Which of the 11 crystals that contain phosphorus reaches a mean nearest-neighbour distance of 2.32 Å, within 0.02 Å? We answer this by calculating candidates one at a time with HSE06 in VASP.

To guide the choice, the table gives the mean atomic mass of every candidate, which we already have.

```
candidate,mean atomic mass (u)
ZnBeGeSnP4 (Ama2),48.7
Ca2MgPN (P4/mmm),29.9
CdSiP2 (I-42d),50.6
In4GeP2Te (I-42m),90.2
Al4Sb2AsP (Cm),57.2
Zn2InPN4 (I-4),41.6
Ga3CuP2Te2 (P-4m2),73.7
CsNa2P (Heusler),52.5
Ag3P (ReO3 type),88.6
YP (rock salt),59.9
CaMgPb2P4 (P222_1),75.3
```

Among crystals that contain phosphorus, a higher mean atomic mass has mostly gone together with a larger mean nearest-neighbour distance in earlier results. That trend helps decide which candidate to try next.

We started with Zn2InPN4, which gives 1.81 Å.

The result is below the target, which points to a crystal with a higher mean atomic mass. Next is Ga3CuP2Te2 (73.7 u), giving 2.46 Å.

Drawing a straight line through the last two results, we expect the target at a mean atomic mass of roughly 66.8 u. YP, with 59.9 u, is the nearest remaining candidate and gives 2.83 Å.

Here the rule of thumb fails. YP moves away from the target, so more than the mean atomic mass matters. Since the value is too high, we picked ZnBeGeSnP4, which has a lower mean atomic mass of 48.7 u. The result is 2.29 Å.

A straight line through the last two results puts the target at a mean atomic mass of about 49.3 u. Of the remaining candidates, CdSiP2 (50.6 u) comes nearest, and it gives 2.33 Å.

This crystal is the one we were looking for, so the search stops here.